**Volume per atom of TaVN2 (P-6) as a function of biaxial strain in the (0001) plane**

At which biaxial strain in the (0001) plane does TaVN2 (P-6) reach a volume per atom of 10.637 Å³, within 0.030 Å³? Runs with PBE in VASP answer this. Runs are possible only at -2, -1, 0, +1 and +2 %.

First run at -2 % gives 10.309 Å³.

As stretching a crystal usually gives it more volume, a value that is too low calls for a step toward 0 %. That run gives 10.629 Å³. This is within tolerance of the target, so the search ends.